This section records a search among 13 sheets that contain cadmium for one with an electron affinity of 3.430 eV, with a tolerance of 0.040 eV. Candidates are calculated one after another with HSE06@PBE using GPAW 26.7.0. All crystal structures were relaxed beforehand with PBE. For each candidate, the band gap is already known from previous calculations and is tabulated below.

```
candidate   band gap (eV)
CdSnCl4              3.94
CdSn2PbCl8           3.64
MgZnCd2Cl8           5.44
CdH2O2               3.90
CdCl2                5.18
AlInCdTe4            0.85
CdI2                 3.35
MgCdCl4              5.52
MgCdHg2Br8           3.21
CdBr2                4.30
ZnCd2Cl6             5.31
CaCdCl4              5.38
AlInCdSe4            1.20
```

For sheets that contain cadmium, previous results indicate that the band gap and the electron affinity tend to move in opposite directions, a larger band gap mostly accompanying a smaller electron affinity. The next candidate is chosen with this in mind.

The first candidate is AlInCdSe4, with an electron affinity of 4.327 eV.

The result is above the target, which points to a crystal with a larger band gap. CdI2, whose band gap is 3.35 eV, gives 3.647 eV.

The last two results, taken on a straight line, point to a band gap of about 4.04 eV. Of those still untried, CdSnCl4 (3.94 eV) lies closest, and it gives 3.518 eV.

On a straight line through the two latest results, the target corresponds to a band gap of about 4.34 eV. Among the remaining candidates CdBr2 is nearest, with 4.30 eV. Its value is 3.797 eV.

The value for CdBr2 departs from the target, contrary to expectation from its band gap. Other factors play a part, and the search proceeds. Since the result exceeds the target, CdCl2 is chosen next for its larger band gap of 5.18 eV. Its value is 3.826 eV.

This goes against the rule of thumb: CdCl2 lies further from the target, showing that band gap is not the whole story. The search goes on. Since the result exceeds the target, MgCdCl4 is chosen next for its larger band gap of 5.52 eV. Its value is 3.438 eV.

Being within the tolerance, this crystal satisfies the search, and no further candidates are examined.